The question is at which biaxial strain in the (0001) plane the volume per atom of NbMoTeSe3 (P3m1) reaches 22.05 Å³, within 0.05 Å³. Calculations with r2SCAN+D3(BJ) in GPAW 26.7.0 answer it. Only the settings -1, 0, +1 and +2 % are available for runs.

The first run is made at 0 %. It gives 22.38 Å³. The last result was too high. It follows from physics that stretching a crystal usually gives it more volume. The search accordingly proceeds to −1 %. The run gives 22.03 Å³. The condition is fulfilled. No further runs are needed.